### Adjusting the share of Ni replaced by Pt to reach a target volume per atom in Ni8Si3Ge (Pm)

Our goal is a volume per atom of 12.0 Å³ for Ni8Si3Ge (Pm), within 0.2 Å³, and the setting we can change is the share of Ni replaced by Pt. We find it by running PBE calculations in VASP 6.6.1. The settings available to us are limited to 0, 12.5, 62.5, 75 and 100 %, so the search has to stay within these values.

We begin at 100 %. This first run gives 15.2 Å³.

A value that is too high at an extreme setting narrows the search a good deal: only the settings on one side are left. Following this, we move on to 62.5 %. The calculation gives 14.3 Å³.

That step helped, but the target is still ahead. We continue in the same direction to 12.5 %, which gives 11.9 Å³.

With 11.9 Å³ at 12.5 %, we have met the target of 12.0 Å³. The search took three runs.